Which of 16 crystals of space group R-3m has a longitudinal speed of sound of 6.11 km/s, within 0.20 km/s? To answer this, the longitudinal speed of sound was calculated one candidate at a time using PET-OMat-S in UPET 0.3.1. The mean atomic mass of every candidate is already known and is listed in the table below.

```
candidate,mean atomic mass (u)
Hf2NiRuSi2,95.5
Ti4TaC5,43.2
Zr2Hf2C3N,73.7
Al2CO,20.5
NiAgRu2,92.2
Bi2TeSe,156.1
Al2Co2Cu,47.1
ZrSn3S8,58.7
TiAl2Co,40.2
Pt4GeSe5,124.8
GdInN2,75.0
TiWSi2,72.0
LiVSe2,54.0
Y4MgScOs2,100.7
Sc4InN5,36.5
La2Ag17,111.1
```

Since earlier results for crystals of space group R-3m show that a higher mean atomic mass generally comes with a lower longitudinal speed of sound, this was used as a guide in the search.

The first calculation was done for Al2Co2Cu, and the result is 5.75 km/s.

Because the last result is too low, TiAl2Co was taken next, as its mean atomic mass of 40.2 u is lower, and the calculation gives 6.03 km/s.

This value is sufficiently close to the target, so this crystal is the one the search was aiming for.